**The electronic permittivity of AlN (wurtzite) as a function of pressure, with a search for a target value**

Using PBE in the unnamed plane-wave code, I searched for the pressure that gives AlN (wurtzite) an electronic permittivity of 4.447, within 0.005. My calculations cover 0, 3, 6, 9 and 12 GPa and nothing else.

At 0 GPa, the first result is 4.550.

At the extreme setting used first, the computed value is too high. The remaining settings lie on a single side, and 6 GPa is taken next. It gives 4.493.

A linear estimate from the last two runs puts the target near 10.8 GPa, so I run at 12 GPa, the closest available setting. It gives 4.446.

That is close enough to the target of 4.447, and the search ends here.